At which strain along [001] under uniaxial stress does the uniaxial stress of In4Ag3 (I4/mmm) reach -0.301 GPa, within 0.030 GPa? Calculations with r2SCAN in the unnamed code are used to find it. Calculations are limited to -1.5, -0.75, +0.75 and +1.5 %.

Starting at +0.75 % gives 0.134 GPa. The result so far is too high, and more stretching needs more tensile stress. This points to -1.5 %. Result: -0.467 GPa. The last two results, joined by a straight line, reach the target at about -0.88 %. At -0.75 %, the nearest available setting, the result is -0.282 GPa. This matches the target within tolerance. Three runs in total.